# Search for the biaxial strain in the (001) plane that gives ZrTi4N5 (I4/m) the wanted density

The aim is to find the biaxial strain in the (001) plane at which ZrTi4N5 (I4/m) has a density of 5.62 g/cm³ (within 0.01 g/cm³), using r2SCAN calculations carried out with VASP. At -1, 0, +1 and +2 %, and at no other setting, runs could be performed.

A value of 5.80 g/cm³ is obtained in the first run, at 0 %.

It is known that stretching a crystal usually lowers its density. With the current value too high, +2 % is chosen next and yields 5.62 g/cm³. This lies within the tolerance, so the search ends here.